# Finding the biaxial strain in the (10-10) plane that gave ScFeGe (P-62m) a set in-plane stress

Goal: an in-plane stress of -1.625 GPa (within 0.200 GPa) for ScFeGe (P-62m), to be reached by adjusting the biaxial strain in the (10-10) plane. All runs used PET-OMat-S in UPET. We could run the calculations at -1, -0.5, +0.5 and +1 %, and at no other settings.

First run at +0.5 %: 0.865 GPa.
Since the value was too high and more stretching needs more tensile stress, the setting was moved to -0.5 %. That run gave -0.907 GPa.
From a straight line through the last two points, the target lay at about -0.91 %. At -1 %, the nearest available setting, the result was -1.764 GPa.
That met the target within the tolerance. The search was closed after three runs.